Our question is which of 11 crystals of three elements has a longitudinal speed of sound equal to 8.485 km/s, within a tolerance of 0.200 km/s. We answer it by calculating one candidate at a time, with PBEsol+D3 in SIESTA.

To guide the search we use the mean atomic mass, which is known for each candidate and shown in the following table.

| candidate | structure | mean atomic mass (u) |
|---|---|---|
| CaCdF4 | Pmmn | 38.1 |
| MgBe2As2 | P-3m1 | 38.4 |
| ZnGa2O4 | spinel | 38.4 |
| Rb4HCl3 | P4/mmm | 56.2 |
| Cd4TeSe3 | P-43m | 101.8 |
| CdZnS2 | R3m | 60.5 |
| MgBe2N2 | P-3m1 | 14.1 |
| Ca2AsCl | R-3m | 47.6 |
| K3NaH4 | Pm-3m | 18.0 |
| Ga3AlAs4 | P-43m | 67.0 |
| MgBe2P2 | P-3m1 | 20.9 |

To choose among the candidates, we can draw on earlier results for crystals of three elements. In these, crystals with a higher mean atomic mass mostly have a lower longitudinal speed of sound.

A first calculation is made for Ga3AlAs4. The result is 5.127 km/s.

Because this is too low, the next run is for CaCdF4, a crystal with a lower mean atomic mass (38.1 u). It yields 5.421 km/s.

Since the value is too low, the next candidate should have a lower mean atomic mass. We take MgBe2N2 (14.1 u) and find 12.117 km/s.

From a straight line through the last two results we estimate a mean atomic mass of about 27.1 u. The best match among the remaining crystals is MgBe2P2 (20.9 u), for which we find 8.615 km/s.

This crystal therefore meets the target of 8.485 km/s, and the search is complete. It took four runs.